The goal is a formation energy of −1.3309 eV/atom, within 0.0800 eV/atom, and the candidates are 14 crystals that contain cadmium. Calculations with MACE-MPA-0 in MACE 0.3.16 are done for one candidate at a time.

The following table gives the mean nearest-neighbour distance of the candidates, based on earlier calculations.

| candidate | structure | mean nearest-neighbour distance (Å) |
|---|---|---|
| Ca2Zn2CdO5 | R3m | 2.101 |
| MgZn2Cd2Te5 | R3m | 2.765 |
| ZnCdO2 | Pmn2_1 | 2.051 |
| Cd2TeSe | Amm2 | 2.768 |
| CdSiO3 | R32 | 1.908 |
| CaCdCoAs2 | I-4m2 | 2.734 |
| CdPbO3 | R-3c | 2.134 |
| ZnCd3S4 | Cm | 2.467 |
| Al5Cd | P2/m | 2.855 |
| Mg9Zn2CdO12 | C2/m | 2.105 |
| CdAu2GeSe4 | Amm2 | 2.539 |
| CdAu2Ru2Ge | P-6m2 | 2.664 |
| HfCd3 | I4/mmm | 3.060 |
| Cd2SnO4 | Imma | 2.142 |

Earlier results for crystals that contain cadmium show that those with a larger mean nearest-neighbour distance mostly have a higher formation energy. This guides the choice of candidates. First, CdAu2GeSe4 is calculated, giving −0.1659 eV/atom. Since the value is too high, the next choice is ZnCdO2, with a smaller mean nearest-neighbour distance of 2.051 Å. The result is −1.3392 eV/atom. The result lies within the tolerance, which makes this the crystal the search set out to find.